## Biaxial strain in the (001) plane as a route to a target maximum zone-centre phonon frequency without LO shift in BaSe (rock salt)

The question is at which biaxial strain in the (001) plane the maximum zone-centre phonon frequency without LO shift of BaSe (rock salt) reaches 117 cm⁻¹, within 1 cm⁻¹. Calculations with rev-vdW-DF2 in CP2K answer it. Calculations are available only at 0, +0.8, +1.6 and +2.4 %, so the answer must be chosen from these settings.

A first calculation at 0 % yields 109 cm⁻¹. The opening run, at the outermost setting, returned a value that is too low. The remaining candidates all lie on one side of it, so +0.8 % follows, with a result of 112 cm⁻¹. A straight line through the last two runs reaches the target near +2.13 %. The nearest available setting, +2.4 %, gives 117 cm⁻¹. With this result inside the tolerance, the search stops.